Among 10 crystals that contain boron, we look for a maximum atomic spin moment of 2.4 μB, within 0.1 μB. Calculations with PBE in VASP handle one candidate at a time.

Previous work has computed the mean nearest-neighbour distance for each candidate. The table collects these values.

```
candidate	structure	mean nearest-neighbour distance (Å)
FeNi3B3	Cc	1.98
LuTiB2O6	R-3	1.54
LaDyRu6B3C	P-6m2	2.31
CoNiB	Ima2	2.12
FePt3B2	Fmm2	2.32
Hf4Cr2BN	P-3m1	2.45
FePdB	Cm	2.14
Mn3CoB2	Fmm2	2.13
FePdB2	Amm2	1.99
CoPdB	Fmmm	2.24
```

Earlier results for crystals that contain boron show a pattern. Those with a larger mean nearest-neighbour distance mostly have a larger maximum atomic spin moment. That helps steer the search. Starting with LuTiB2O6, we get 0.9 μB. The result falls short. We turn to a crystal with a larger mean nearest-neighbour distance: FePdB2, at 1.99 Å. Its result is 1.5 μB. That is too low, so the next candidate should have a larger mean nearest-neighbour distance. The choice is FePdB, whose mean nearest-neighbour distance is 2.14 Å. It gives 2.4 μB. The result falls within the tolerance. This is the crystal the search set out to find.